With SevenNet-l3i5 in SevenNet, the volume per atom of 9 crystals of three elements is calculated in turn to find one within 0.5 Å³ of 12.6 Å³.

The mean atomic mass of each candidate is already known:

```
candidate,structure,mean atomic mass (u)
Hf4CdPd,C2/m,155.47
Sc3GaO6,R3,30.06
TaWMo,Fmm2,153.58
LiGaO2,R-3m,27.17
AlIn6N7,C2/m,58.14
Al7As4P3,C2,41.53
In4P3N,P-43m,70.78
Ta2Mn2O7,Fd-3m,53.07
ZrTiSe4,P-4m2,75.83
```

Among crystals of three elements, a higher mean atomic mass mostly goes with a larger volume per atom, according to earlier results. The search uses this.

The search starts with LiGaO2: 9.2 Å³. Too low. Moving to a higher mean atomic mass, the next candidate is Ta2Mn2O7 (53.07 u), which yields 12.7 Å³. That meets the target of 12.6 Å³, and the search stops after two runs.